The search concerns 8 crystals that contain bromine. The aim is to find one with a Young's modulus of 25.5 GPa ± 1.0 GPa, calculating the candidates one at a time with PET-OMAD-S in UPET 0.3.1.

The table lists the mean nearest-neighbour distance of each candidate, taken from earlier calculations.

\begin{tabular}{lrr}
\hline
candidate & structure & mean nearest-neighbour distance (Å) \\
\hline
Cs3Br2Cl & P-3m1 & 3.5965 \\
Cs2GeI5Br & I4mm & 2.9700 \\
Ba2CuBrO2 & R-3m & 2.3169 \\
Ag2BrCl & P4/mmm & 2.7741 \\
CaBr2 & Pnnm & 2.8667 \\
Ba3SrBr2N2 & Pm & 2.8523 \\
SrBrF & P4/nmm & 2.7244 \\
Cu4I3Br & P-43m & 2.5007 \\
\hline
\end{tabular}

Among crystals that contain bromine, a larger mean nearest-neighbour distance has mostly gone with a lower Young's modulus in earlier results. The choice of candidates follows this. Cu4I3Br is calculated first and gives a Young's modulus of 41.7 GPa. To bring the value down, a candidate with a larger mean nearest-neighbour distance is taken: CaBr2, at 2.8667 Å. The result is 25.9 GPa. This crystal fulfils the condition. The search ends after two runs.